The task is to find, among 10 crystals of space group P1 that contain nitrogen, a crystal with a shear modulus of 85 GPa, within 2 GPa. Candidates are calculated one at a time with PET-OMAD-S in UPET 0.3.1.

For each candidate, the volume per atom from previous calculations is given in the table below.

| candidate | volume per atom (Å³) |
|---|---|
| Zn4Si2GeSnN8 | 11.3 |
| TiTaNbCN2 | 11.1 |
| Cd4Si2GeSnN8 | 13.0 |
| Mg3ZnSi4N8 | 10.6 |
| MgZn3Si4N8 | 10.4 |
| YAlGaN3 | 12.7 |
| AlGa3InN5 | 11.9 |
| Zn4PC4N7 | 14.0 |
| YSc2AlN4 | 11.4 |
| HfSi2Ge2SnN8 | 11.7 |

In earlier results for crystals of space group P1 that contain nitrogen, the shear modulus is mostly lower when the volume per atom is larger. This relation is used to select the next candidate. For YAlGaN3, the first candidate, the shear modulus comes out as 68 GPa. The value lies below the target, so AlGa3InN5, whose volume per atom is smaller at 11.9 Å³, is calculated next. It gives 86 GPa. This matches the target within the tolerance, so this crystal is the one sought.